We want to find the strain along [001] under uniaxial stress at which Si8GeC7 (Pm) has a transverse strain of -0.394 %, allowing 0.040 % either way. Each run is a calculation with r2SCAN in VASP 6.6.1. Runs are available at -2.4, -1.2, +1.2 and +2.4 % and at no other settings.

The first run, at -1.2 %, gives 0.193 %.

It helps to recall that a crystal that is stretched in one direction usually shrinks across it. With the value too high, this points us toward +2.4 %, which gives -0.390 %.

This lies within the tolerance, so we are done.